# Screening crystals that contain tungsten for a specified effective hole mass

The search covers 14 crystals that contain tungsten, of which one with an effective hole mass of 0.70 mₑ, to within 0.02 mₑ, is required. Each candidate is calculated individually with PBE+D3(BJ) in GPAW. For each candidate, the band gap has been determined in earlier calculations. These values are collected below.

```
candidate          band gap (eV)
W4TeS7 (P3m1)              0.314
WS3 (P-42_1m)              0.641
W3MoTe4Se4 (Pm)            0.740
W2Mo2Se3S5 (Cm)            0.824
WS2 (R3m)                  0.894
W4Te3Se5 (Cm)              0.772
W2MoTeS5 (Cm)              0.829
WMoSe3S (Pmn2_1)           0.769
Cu2WSe2S2 (Fmm2)           1.171
W4Se7S (Cm)                0.840
WMo3Se2S6 (Pm)             0.732
W4SeS7 (P3m1)              0.735
WSeS (P6_3mc)              0.802
W2Mo2Te3Se4S (Pm)          0.568
```

In earlier results for crystals that contain tungsten, the band gap and the effective hole mass mostly move in opposite directions, those with a larger band gap having a smaller effective hole mass. This serves as a guide to the choice.

The first candidate is WS2, for which the effective hole mass comes out as 0.62 mₑ.

The result lies below the target. A candidate with a smaller band gap is therefore selected, namely WSeS, at 0.802 eV, and its calculation yields 0.71 mₑ.

The result matches the target of 0.70 mₑ, so this crystal is the one sought.